Tuning the band gap of CdTe (zinc blende) by pressure

We seek the pressure for which the band gap of CdTe (zinc blende) equals 1.07 eV within 0.02 eV. The calculations are done with PBEsol using Elk. Only the settings 0, 2, 4 and 8 GPa were available for the runs.

At 0 GPa, the calculation yields 0.67 eV. Since the first setting lies at one end of the range, a result that is too low leaves only one side open. The search moves to 2 GPa. This run gives 0.80 eV. A linear estimate from the last two points puts the target near 6.2 GPa. We run at 8 GPa, the closest setting available. The result is 1.08 eV. The tolerance is met, and the search stops after three runs.